Target for W2MoSi5Ge (Cm): a volume per atom of 14.396 Å³, within 0.030 Å³. I change the biaxial strain in the (001) plane and calculate each setting with r2SCAN in VASP 6.6.1. I can only run the calculations at 0, +1, +2 and +3 %.

First setting tried: 0 %. Result: 13.688 Å³. The current value is too low, and stretching a crystal usually gives it more volume. That points me to +1 %, which came out at 13.916 Å³. By a straight line through the last two results, the target lies at about +3.1 %. I ran the nearest setting, +3 %, and got 14.377 Å³. This is within tolerance, so the search ends after three runs.

All runs from this entry, in the order I carried them out, are in the table below.

| strain (%) | volume per atom (Å³) |
|---|---|
| 0 | 13.688 |
| 1 | 13.916 |
| 3 | 14.377 |